To determine which of 15 crystals of space group P4mm has a maximum zone-centre phonon frequency without LO shift of 156.22 cm⁻¹ (tolerance 20.00 cm⁻¹), successive PET-OMat-S calculations were performed in UPET, one candidate at a time. Earlier calculations provide the volume per atom of each candidate. These are collected in the following table.

```
candidate	volume per atom (Å³)
Zn2Ni2SbAs	15.253
NbAlNiCu	13.611
SrCaMn2Bi4	29.021
YAlInN3	12.431
Ti2AlCu	15.342
Ru4GeP	14.300
Cd3CoAgPt3	17.064
CoCu2Sn	14.047
YScGa2N4	11.787
Ti2Al3RhRu4	14.025
MnFe6PdPt2	12.952
YbTiWO6	13.102
YSc4GaN6	11.983
NbAlRhMo	15.687
HfFeCo3Ni3	11.951
```

For crystals of space group P4mm, previous calculations indicate that those with a larger volume per atom mostly have a lower maximum zone-centre phonon frequency without LO shift, and the next candidate was chosen on this basis.

The initial candidate was Ru4GeP, whose maximum zone-centre phonon frequency without LO shift came out at 422.78 cm⁻¹. The result lies above the target. The next candidate, Cd3CoAgPt3, has a larger volume per atom (17.064 Å³) and gave 174.17 cm⁻¹. This crystal thus satisfies the target of 156.22 cm⁻¹ and concludes the search.